The question is at which biaxial strain in the (10-10) plane the in-plane stress of AlInO3 (R32) reaches −7.333 GPa, within 0.700 GPa. Calculations with PET-MAD-S 1.6 in UPET 0.3.1 answer it. No runs can be made at settings other than -2, -1, +1 and +2 %.

Run 1: +1 %. Result: 3.487 GPa.

Status: the value is too high. Known relation: more stretching needs more tensile stress. Next setting: −1 %. Result: −3.446 GPa.

A linear estimate from the last two runs gives about −2.1 %. The closest setting available is −2 %. The run there gives −7.160 GPa.

The condition is fulfilled. No further runs are needed.